We want the density of Ta2Nb2TeC2S (Pmm2) to come to 9.812 g/cm³, within 0.007 g/cm³, by changing the strain along [010] under uniaxial stress. Calculations with RPBE in SIESTA show when it does. Only the settings 0, +1, +2 and +3 % are available for runs.

The search begins at 0 %, which gives 9.897 g/cm³.
The value is too high. Since stretching a crystal usually lowers its density, the next setting to try is +1 %, which gives 9.855 g/cm³.
From the last two runs, a linear estimate puts the target at about +2.0 %. At +2 %, the nearest available setting, the result is 9.811 g/cm³.
That is close enough to the target of 9.812 g/cm³, and we are done after three runs.